In this section, 15 crystals that contain manganese were searched for one with a volume per atom of 17.873 Å³ to within 0.400 Å³. The runs were made one after another with MACE-MPA-0 in MACE. The table below lists the mean atomic mass of the candidates, which was known before the search began.

```
candidate              mean atomic mass (u)
TiMnBiAs (P3m1)                        96.7
MnAlFe2 (Heusler)                      48.4
ScMn2SbO6 (R3)                         37.3
MnFe2Ni7Pt2 (Pmmm)                     80.6
Mn3Ni3SbP2 (P-6)                       58.3
MnCoSn2 (P6/mmm)                       87.8
Mn5Fe3Co4 (Pmmm)                       56.5
Mn6PdIr (P-6m2)                        78.5
MnFe3B4 (Pm)                           33.2
MnF2 (rutile)                          31.0
MnCoAs (Pmm2)                          62.9
Mn2In8NiCu (P422)                      95.9
Mn2GaCdNi4 (R-3m)                      65.8
Mn4CoNiCu2Sb4 (I-42m)                  79.3
VMnAs2 (P-3m1)                         63.9
```

Previous results had indicated that, among crystals that contain manganese, a higher mean atomic mass usually meant a larger volume per atom, and candidates were chosen with this in view.

Starting with MnFe3B4, the calculation gave 7.801 Å³.

Too low a value led to Mn2In8NiCu, whose mean atomic mass of 95.9 u was higher. The calculation gave 20.352 Å³.

By a linear estimate through the last two results, the target lay at a mean atomic mass of about 83.5 u. Of those not yet calculated, MnFe2Ni7Pt2, at 80.6 u, came closest. It gave 12.206 Å³.

A straight line through the last two results put the target at a mean atomic mass of about 91.2 u. Of the candidates left, MnCoSn2 came nearest, at 87.8 u, and it gave 17.874 Å³.

This crystal was therefore the one sought, and the search ended after four runs.